Goal: a volume per atom of 12.44 Å³ for LiBiO3 (R-3c), within 0.02 Å³, by varying the biaxial strain in the (0001) plane. All runs use SevenNet-l3i5 in SevenNet. The available settings are -3, -2, -1 and 0 %. Runs at other settings are not possible.

The first run, at -3 %, gives 12.19 Å³. So far the value is too low. Given that stretching a crystal usually gives it more volume, -1 % is run next and produces 12.45 Å³. That is close enough to 12.44 Å³, and no further runs are made.